# Finding the thickness of a film with (11-20) faces that gives TaP (WC type) the wanted mean nearest-neighbour distance

At which thickness of a film with (11-20) faces does the mean nearest-neighbour distance of TaP (WC type) reach 2.4914 Å, within 0.0010 Å? I ran PET-OMAD-S calculations in UPET 0.3.1 to find out. The runs are limited to the following settings: 6.6, 8.2, 9.9 and 11.5 Å.

At 9.9 Å the result is 2.4876 Å.

The value is below the target, but one run says nothing about the slope. A second run at 6.6 Å gives 2.4693 Å.

Wrong direction. Going to the other side, at 11.5 Å, gives 2.4916 Å.

Good enough. The search ends here, after three runs in total.